Our question concerns NbC (rock salt): which strain along [110] under uniaxial stress yields a phonon-limited resistivity at 300 K of 19.63 μΩ cm within 0.10 μΩ cm? We proceed by running PBEsol calculations in the unnamed plane-wave code. Since calculations could be done at -1.2, 0, +1.2 and +2.4 % only, the question must be answered among these values.

The first run, at 0 %, gives 18.00 μΩ cm.

We are below the target, but one result is not enough to fix the direction. A run at +2.4 % gives 19.59 μΩ cm.

Since this is within the tolerance of the target value, the search is complete after two runs.